Search among crystals of space group Cmmm for a given formation energy

The task is to find, among 12 crystals of space group Cmmm, one with a formation energy of -0.4811 eV/atom within 0.0800 eV/atom. Candidates are calculated one by one with PBE in CP2K. The following table lists the mean nearest-neighbour distance for every candidate, taken from earlier calculations.

```json
[
  {"candidate": "ReW2O9", "mean nearest-neighbour distance (Å)": 1.89},
  {"candidate": "W2SO9", "mean nearest-neighbour distance (Å)": 1.78},
  {"candidate": "Hf4CN3", "mean nearest-neighbour distance (Å)": 2.27},
  {"candidate": "Al8CoCuRh2", "mean nearest-neighbour distance (Å)": 2.50},
  {"candidate": "TaInO4", "mean nearest-neighbour distance (Å)": 2.01},
  {"candidate": "La2LuAl3O9", "mean nearest-neighbour distance (Å)": 2.03},
  {"candidate": "W2TeO9", "mean nearest-neighbour distance (Å)": 1.91},
  {"candidate": "W2SeO9", "mean nearest-neighbour distance (Å)": 1.89},
  {"candidate": "HfSi", "mean nearest-neighbour distance (Å)": 2.70},
  {"candidate": "YGa2Pd", "mean nearest-neighbour distance (Å)": 2.67},
  {"candidate": "NbWSi2Ge2", "mean nearest-neighbour distance (Å)": 2.69},
  {"candidate": "Hf3MoN4", "mean nearest-neighbour distance (Å)": 2.21}
]
```

For crystals of space group Cmmm, earlier results link a larger mean nearest-neighbour distance to a higher formation energy in most cases. The choice of the next candidate follows this trend.

The search starts with YGa2Pd, which gives -0.7500 eV/atom.

Since the value lies below the target, HfSi is chosen next for its larger mean nearest-neighbour distance of 2.70 Å. It yields -0.5090 eV/atom.

This crystal meets the target of -0.4811 eV/atom within the tolerance and is the one that was looked for.